This search goes through 12 crystals that contain carbon to find one with a mean nearest-neighbour distance of 2.28 Å within 0.02 Å. Candidates are calculated one by one using PBE in CP2K.

We already know the mean atomic mass of all candidates. Here it is:

```
candidate          mean atomic mass (u)
SiSnC2 (Cm)                        42.7
Hf2SnC (P6_3/mmc)                 121.9
VSiC2 (R3m)                        25.8
Cr2GaC (P6_3/mmc)                  46.4
TaCrWC (P-6m2)                    107.2
Si3Ge5C2 (Cm)                      47.1
Ta2Nb4C3 (P-3m1)                   85.5
KYC4 (C2/m)                        29.3
GeSiC2 (C2/m)                      31.2
TiMoSnC (Pmm2)                     68.6
Si5C3 (Pm)                         22.1
HfTaCN (R3m)                       96.4
```

For crystals that contain carbon, earlier results suggest that the mean atomic mass and the mean nearest-neighbour distance rise together: a higher mean atomic mass mostly means a larger mean nearest-neighbour distance. The choice of candidate follows this rule. For Ta2Nb4C3, the first crystal we try, the result is 2.19 Å. That is too low, so we move to a crystal with a higher mean atomic mass: HfTaCN, at 96.4 u. It gives 2.23 Å. The last two results give a linear estimate of about 110.0 u for the mean atomic mass. Of the crystals still left, TaCrWC is closest at 107.2 u. Its result is 2.29 Å. This crystal meets the target of 2.28 Å within the tolerance, so we stop after three runs.